Finding the biaxial strain in its plane at which LuYCl6 (single layer) has the desired mean nearest-neighbour distance

For LuYCl6 (single layer), the biaxial strain in its plane is sought at which the mean nearest-neighbour distance equals 2.619 Å to within 0.001 Å. The calculations use PBE in GPAW. Runs may be made at 0, +0.75, +1.5 and +3 %. No other settings are possible.

Starting at 0 %, the result is 2.615 Å.

It is known that stretching a crystal usually moves its atoms apart. With the current value too low, this points to +0.75 % as the next setting, which gives 2.619 Å. This agrees with the target of 2.619 Å within the tolerance. The search stops.